# Finding the pressure that gives Sc3InO6 (Pm) a chosen minimum direct gap

Which pressure gives Sc3InO6 (Pm) a minimum direct gap of 5.436 eV, within 0.010 eV? We find out by calculation with GLLB-SC in GPAW. The crystal structures were relaxed beforehand with r2SCAN. Only the settings 0, 2, 4 and 8 GPa are open to us.

We begin at 0 GPa. The result is 5.331 eV. The search starts at the edge of the range of settings. That first value is already too low. So every remaining candidate lies on one side. Next comes 2 GPa. The result is 5.386 eV. The last two runs define a straight line. That line hits the target at roughly 3.8 GPa. The run at 4 GPa, the nearest setting, gives 5.442 eV. This falls within the tolerance. No further runs are needed.